Among 11 crystals of space group R3m, we seek one with an elastic constant C12 of 76 GPa (within 3 GPa). Candidates are calculated singly, with PET-OMat-S in UPET, until one meets this.

The table below lists the volume per atom of each candidate, taken from earlier calculations.

```
candidate,volume per atom (Å³)
ZrHf2N2,14.2
Mg4ZnCd3Te8,34.5
Cu3Ag2BrCl4,22.8
Cu3Ag3Sn2,17.2
Al4BSb2As3,24.3
Mg2Zn5Te6S,29.5
Cu4Ag3Pt,14.6
GaIn4Sb3As2,32.7
Ga5As4P,23.2
Al2In3Sb4N,29.7
CoCu3N,11.6
```

Within crystals of space group R3m, earlier calculations suggest that a larger volume per atom usually comes with a lower elastic constant C12. That tendency guides which candidate is tried next. The search begins with Cu4Ag3Pt, for which the calculation gives 103 GPa. As the result lies above the target, the next choice is Cu3Ag2BrCl4, with a larger volume per atom of 22.8 Å³. It gives 30 GPa. From the last two results, a straight line suggests a volume per atom of about 17.6 Å³. The remaining candidate closest to this is Cu3Ag3Sn2 (17.2 Å³), giving 83 GPa. At this point the search stops. To fit, a crystal would need a volume per atom somewhere between 17.2 Å³ and 22.8 Å³, as the rule behind the search and the values obtained so far suggest. None of the untried candidates has a volume per atom in that interval. The nearest value was 83 GPa, for Cu3Ag3Sn2.